We seek the strain along [110] under uniaxial stress at which TaRu3 (Cu3Au type) has a Fermi velocity of 4.78 ×10⁵ m/s (tolerance 0.01 ×10⁵ m/s). The Fermi velocity is calculated with LAK, using VASP. Calculations can only be run at the following settings: 0, +0.5, +1 and +1.5 %.

Starting at 0 %, the calculation gives 4.85 ×10⁵ m/s.
The first run, at the outermost setting, gave a value that is too high. With that, the search can only move in one direction. Next comes +0.5 %, with a result of 4.82 ×10⁵ m/s.
A linear estimate from the last two runs puts the target near +1.17 %. We take the closest setting, +1 %, and obtain 4.79 ×10⁵ m/s.
That lies within the tolerance, and the search is complete after three runs.